## Search over shear strain between [100] and [001] for a target Fermi velocity of Cr2In (I4/mmm)

The aim was to find the shear strain between [100] and [001] at which the Fermi velocity of Cr2In (I4/mmm) reached 2.826 ×10⁵ m/s, within 0.008 ×10⁵ m/s. This was determined by calculations with LDA in CP2K 2026.2. The calculations were restricted to 0, +1.8, +3.6 and +5.4 %, and no other settings were available.

A first calculation was carried out at 0 % and gave 3.000 ×10⁵ m/s.

Because the opening run sat at an extreme of the range and its result exceeded the target, the search continued from the one side left open. Setting +1.8 % was tried next and yielded 2.971 ×10⁵ m/s.

Since the last step had not gone far enough, the next run was made beyond it, at +3.6 %, yielding 2.907 ×10⁵ m/s.

A linear estimate from the last two runs placed the target near +5.9 %. The run was made at the closest available setting, +5.4 %, and gave 2.830 ×10⁵ m/s.

The value was within the tolerance, so the search concluded after four runs.